Screening crystals that contain indium for a target effective electron mass

Which of 12 crystals that contain indium has an effective electron mass of 0.37 mₑ, within 0.02 mₑ? I calculate the effective electron mass with r2SCAN in VASP 6.6.1, one candidate at a time. I took the structures from an earlier relaxation with PBE. Earlier calculations provide the band gap for all candidates, as follows.

```
candidate    structure  band gap (eV)
NaMn2InTe4       I-42m            1.7
Mg2In2O5          C2/m            2.3
AlInCu2O4         Pnnm            1.3
AlIn3As4         P-43m            0.5
ScAl2InN4         P3m1            2.0
GaInBN3           P3m1            1.0
Al2Ga2InAs5         Cm            1.0
YInSi2O7            C2            4.1
AlIn5N6           P31m            0.5
AlInP2            P3m1            1.4
AlInBAs2P       C222_1            0.8
Al3In3WO12          R3            3.2
```

The choice follows what earlier results show for crystals that contain indium, namely that the effective electron mass tends to rise with the band gap.

First I calculate Mg2In2O5 and get 0.28 mₑ. Since this falls short, the next candidate should have a larger band gap. I choose Al3In3WO12, at 3.2 eV, and get 0.37 mₑ. That matches the target of 0.37 mₑ within the tolerance, and I stop after two runs.